## Finding the right biaxial strain in the (0001) plane for the band gap of Ge3SnBr8 (P-6m2)

In this part we want to find the biaxial strain in the (0001) plane at which the band gap of Ge3SnBr8 (P-6m2) reaches 1.6 eV, within 0.1 eV. To answer this we ran calculations with HSE06@PBE in GPAW. Before these calculations, the crystal structures had been relaxed with rev-vdW-DF2. The runs were limited to -4.5, -3, -1.5 and 0 %, so no other settings were available to us.

The first run, at 0 %, gives 2.3 eV. The value from the first run, at the extreme setting, was too high. With only one direction left to go, we moved on to -1.5 %. This run gave 2.1 eV. From a straight line through the last two runs we expect the target at about -5.3 %. The nearest setting is -4.5 %, giving 1.6 eV. This meets the target of 1.6 eV within the tolerance, which ends the search.

The table that follows gives each of these runs in the order they were performed.

| strain (%) | band gap (eV) |
|---|---|
| 0 | 2.3 |
| -1.5 | 2.1 |
| -4.5 | 1.6 |